### Setting the strain normal to the plane of GaFeO3 (R32) by biaxial strain in the (11-20) plane

I ran CHGNet 0.3.0 in the chgnet package to find the biaxial strain in the (11-20) plane at which GaFeO3 (R32) reaches a strain normal to the plane of −1.103 %. The tolerance was 0.200 %. At the moment the only settings I can compute are -2.4, -1.2, +1.2 and +2.4 %.

At −2.4 %, the first result is 2.036 %. Right now the value is too high. Since a crystal that is stretched in a plane usually gets thinner across it, I moved to +1.2 %. The value there is −1.081 %. That result meets the target within the tolerance. No further runs are needed.